## Electron affinity of AuBr (P4_2/ncm) as a function of number of layers

We search for the number of layers that brings the electron affinity of AuBr (P4_2/ncm) to 3.60 eV ± 0.02 eV, using r2SCAN+D3(BJ) in GPAW. Calculations are available only at 1, 2, 3 and 4 layers.

We start at 3 layers and obtain 3.68 eV.
The value is above the target. To see the direction of change, the next run is at 4 layers, which gives 3.71 eV.
The change was in the wrong direction. A run at 1 layer, on the opposite side, yields 3.34 eV.
The results at 1 layer and 3 layers bracket the target. A run at 2 layers, in between, yields 3.59 eV.
That matches the target of 3.60 eV within the tolerance, and the search stops here.